This entry records the search for a crystal, among 12 crystals that contain molybdenum, with a Fermi velocity of 7.2 ×10⁵ m/s, within 0.2 ×10⁵ m/s. The Fermi velocity is calculated with WC in Elk 10.4.9, one candidate at a time. All structures used here were previously relaxed with PBEsol.

Each candidate is listed below with its previously known mean atomic mass.

| candidate | structure | mean atomic mass (u) |
|---|---|---|
| HfMoCN | P3m1 | 75 |
| TiMoH | Cm | 48 |
| TaMo | Cmmm | 138 |
| VMoN2 | P4/mmm | 44 |
| NbMoCN | P3m1 | 54 |
| NbMo | Cmmm | 94 |
| TaMoN | P3m1 | 97 |
| MoP | WC type | 63 |
| HfMoN2 | P-6m2 | 76 |
| WMo | Imma | 140 |
| NbMo | R-3m | 94 |
| HfMoPC | P3m1 | 79 |

Among crystals that contain molybdenum, earlier results indicate that a higher mean atomic mass mostly goes with a higher Fermi velocity. The choice of candidates follows this trend.

TaMoN is taken as the starting candidate, and its Fermi velocity is found to be 5.6 ×10⁵ m/s. With the value too low, TaMo is chosen next for its higher mean atomic mass of 138 u. The calculation returns 7.1 ×10⁵ m/s. The result is within the tolerance, and the search ends with this crystal.